This page records a search for the share of Zn replaced by Ca at which the volume per atom of Hf4Zn3SnO12 (Im-3) comes to 11.806 Å³, with a tolerance of 0.060 Å³. All runs use PBEsol in Quantum ESPRESSO 7.5. Any answer must be taken from the settings that can actually be run, which are 0, 33.3, 66.7 and 100 %.

The first run, at 100 %, gives 12.957 Å³. With the first run at the end of the available range and its result too high, the search can only move one way. Next is 66.7 %, which gives 12.519 Å³. A straight line through the last two runs reaches the target at about 12 %. The nearest available setting is 0 %, which gives 11.847 Å³. That is within the tolerance, and the search is complete.